The task: find the share of Zn replaced by Mg at which BaZnBO3F (P-6) has a band gap of 4.0 eV, within 0.1 eV. We calculate with PBE in GPAW. We treat the settings as a discrete list: 0, 33.3, 66.7 and 100 %. A run at any value outside this list is not possible.

The first run, at 33.3 %, gives 3.8 eV.

We fall short of the target, but one point does not tell us which way to move. A second run at 66.7 % gives 4.0 eV.

That value lies close enough to the target, 4.0 eV, and we stop after two runs.